### Finding the share of Si replaced by Al that gives HfTi3Si4 (Pm) a chosen lattice parameter c

This record follows a search for the share of Si replaced by Al that brings the lattice parameter c of HfTi3Si4 (Pm) to 6.720 Å, within 0.002 Å. All runs used PET-MAD-S 1.6 in UPET. Calculations are available only at the following settings: 0, 6.25, 12.5 and 25 %.

A first calculation at 25 % yields 6.676 Å. The first run was made at an extreme setting, and the result was below the target. Only one side of the range is left to try. With 12.5 % the value is 6.689 Å. The value moved toward the target, though not far enough. A run further on, at 6.25 %, gives 6.710 Å. The last step went the right way but not far enough, so the next run is at 0 %, further on. It gives 6.721 Å. This is within the tolerance, so the search stops here. An interpolation between the runs suggests that exactly 6.720 Å corresponds to about 0.57 %.